At which biaxial strain in the (001) plane does NbNi3 (I4/mmm) have a Fermi velocity of 4.034 ×10⁵ m/s? A deviation of up to 0.004 ×10⁵ m/s is accepted. The search uses WC calculations run in FLEUR. Each crystal structure was first relaxed with r2SCAN. The present values were calculated afterwards. The set of accessible settings is limited to -1.5, -0.75, 0, +0.75 and +1.5 %.

The search starts at 0 %. The result is 4.006 ×10⁵ m/s. The value is too low. A single run cannot show the direction. So a second run is made at -0.75 %, giving 4.037 ×10⁵ m/s. The target of 4.034 ×10⁵ m/s is met within the tolerance. The search stops here. An exact 4.034 ×10⁵ m/s would follow at roughly -0.677 %, by interpolation between runs.